We search 11 crystals that contain silicon for a crystal whose effective hole mass is 2.8 mₑ to within 0.1 mₑ. Each candidate is calculated separately with LDA, using VASP. For each candidate, the band gap is available from earlier calculations:

```json
[
  {"candidate": "SiGe2", "structure": "Pmn2_1", "band gap (eV)": 0.37},
  {"candidate": "SiGe", "structure": "R-3m", "band gap (eV)": 0.32},
  {"candidate": "Si4GeC5", "structure": "R3m", "band gap (eV)": 1.16},
  {"candidate": "YNbSiGeO8", "structure": "I-4m2", "band gap (eV)": 3.01},
  {"candidate": "Hf4TiSi2SnO16", "structure": "P-4m2", "band gap (eV)": 3.76},
  {"candidate": "Zn2SiO4", "structure": "I-42m", "band gap (eV)": 2.72},
  {"candidate": "Zn2SiGeP4", "structure": "I-4", "band gap (eV)": 1.00},
  {"candidate": "SiSnC3", "structure": "R3m", "band gap (eV)": 0.33},
  {"candidate": "HfTiSiGeO8", "structure": "I-4m2", "band gap (eV)": 2.91},
  {"candidate": "Mn2SiO4", "structure": "I-42m", "band gap (eV)": 0.79},
  {"candidate": "SiGeO4", "structure": "P2_1", "band gap (eV)": 4.16}
]
```

We can use a trend from earlier results for crystals that contain silicon: those with a larger band gap mostly show a larger effective hole mass.

The search begins with HfTiSiGeO8, for which the effective hole mass is 2.2 mₑ.

The value is too low. Hf4TiSi2SnO16, whose band gap is larger at 3.76 eV, comes next and gives 7.6 mₑ.

We next take YNbSiGeO8, whose band gap of 3.01 eV is closest to the linear estimate of 3.00 eV from the last two results. It gives 2.8 mₑ.

YNbSiGeO8 meets the target with 2.8 mₑ, after three runs.